## Screening crystals with the zinc-blende structure by effective electron mass

Question: which of 11 crystals with the zinc-blende structure has an effective electron mass of 0.33 mₑ, within 0.01 mₑ? The effective electron mass is calculated with WC in FLEUR, one candidate at a time. All calculations use structures relaxed earlier with PBEsol. From earlier calculations, the candidates have the following band gaps:

```
candidate	band gap (eV)
AlSb	1.132
CdS	0.975
GaP	1.452
AlAs	1.348
ZnS	2.052
BeSe	2.472
BP	1.145
GaAs	0.353
BeS	2.921
BAs	1.095
BN	4.347
```

Since earlier results for crystals with the zinc-blende structure mostly pair a larger band gap with a larger effective electron mass, the search is guided by the band gap.

The first candidate is ZnS. Its effective electron mass comes out as 0.17 mₑ. The result is below the target. A larger band gap is needed, so BN (4.347 eV) comes next and gives 0.38 mₑ. The result is above the target. A smaller band gap is needed, so BeS (2.921 eV) comes next and gives 0.36 mₑ. Since the value is too high, the next candidate has a smaller band gap: BeSe, with 2.472 eV. Result: 0.34 mₑ. The search is over: this is the crystal sought. Total: four runs.